Among 11 crystals of three elements, one with a volume per atom of 14.19 Å³, within 0.30 Å³, is sought. The volume per atom is obtained with BEEF-vdW in VASP, one candidate per run. The following table gives the known mean atomic mass of each candidate.

```
candidate,structure,mean atomic mass (u)
PtWMo2,Amm2,143
Al4CuRu,C2/m,45
ZrSnO4,P-4m2,46
ZrPbN2,R-3m,82
Pt4Se3S,Pm-3m,131
YCuO2,P6_3/mmc,46
Pt2SeS,P4/mmm,125
Sc2AsTe,R-3m,73
Fe2CoSi,F-43m,50
Zr3CN2,Immm,52
VGaO4,P2/c,31
```

The choice is guided by earlier results for crystals of three elements: a larger volume per atom is mostly found where the mean atomic mass is higher.

1. The search starts with PtWMo2, which gives 15.79 Å³.
2. The value exceeds the target, so the search moves to a lower mean atomic mass. Pt2SeS, at 125 u, gives 17.78 Å³.
3. The value for Pt2SeS went the wrong way, which shows that mean atomic mass does not fully determine the result. The search continues. Since the value is above the target, a crystal with a lower mean atomic mass is chosen next. This is Sc2AsTe (73 u), which gives 23.31 Å³.
4. Contrary to the expected trend, Sc2AsTe moved the value away from the target. The mean atomic mass is therefore not the only factor, and the search goes on. To bring the value down, VGaO4 is calculated next, with a lower mean atomic mass of 31 u. It yields 10.09 Å³.
5. Fitting a straight line to the last two points gives a target mean atomic mass near 44 u. Al4CuRu, with 45 u, is the nearest candidate left and gives 14.26 Å³.

The result matches the target of 14.19 Å³ within the tolerance, so this crystal is the one sought.